A target density among crystals that contain titanium

Among 15 crystals that contain titanium, we look for a density of 5.512 g/cm³, within 0.200 g/cm³. Calculations with PBE in ABINIT handle one candidate at a time. We already know the mean atomic mass of all candidates. Here it is:

```
candidate   structure  mean atomic mass (u)
Hf3TiO8         P-43m                 59.28
Ba2TiPbO6       Fm-3m                 62.57
TiAl          WC type                 37.42
TiC2O6           C222                 18.65
TiO2             Pbcn                 26.62
Ti2CdN2          P4mm                 47.23
ZrTiN2         P4/mmm                 41.78
Ti2HgN2          P4mm                 64.87
BaSrTi2O6       Fm-3m                 41.67
ZrTiH2           Pmmm                 35.28
SrHfTiPbO6       Pmmm                 61.72
ZrTi2N3         P-3m1                 38.16
TiTaGaO6       P4_2nm                 43.84
Ti4WC5           R-3m                 43.54
TiAlCu           P3m1                 46.13
```

The choice of candidates draws on a trend seen in crystals that contain titanium. There, a higher mean atomic mass mostly goes with a higher density.

1. Starting with Hf3TiO8, we get 9.030 g/cm³.
2. That is too high, so the next candidate should have a lower mean atomic mass. The choice is TiO2, whose mean atomic mass is 26.62 u. It gives 4.215 g/cm³.
3. The last two results define a straight line. It reaches the target at a mean atomic mass of roughly 35.42 u. ZrTiH2, at 35.28 u, is the nearest candidate left, and it gives 5.055 g/cm³.
4. By a linear estimate, the target sits at a mean atomic mass of about 39.99 u. The best match left is BaSrTi2O6, whose mean atomic mass is 41.67 u. The calculation gives 5.497 g/cm³.

That result is close enough to the target of 5.512 g/cm³. The search ends with this crystal.